## The density of HfSnPb2O6 (I4mm) as a function of pressure, with a search for a target value

The question is which pressure brings the density of HfSnPb2O6 (I4mm) to 9.49 g/cm³ within 0.02 g/cm³. I calculate this with SevenNet-0 in SevenNet. My calculations cover 0, 2, 4 and 6 GPa and nothing else.

At 0 GPa, the first result is 9.36 g/cm³. Because pressure raises the density and the current value is too low, the next setting to try is 2 GPa. It gives 9.50 g/cm³. This result is within the tolerance, which ends the search after two runs. Interpolating between the runs, I estimate that exactly 9.49 g/cm³ lies at about 1.86 GPa.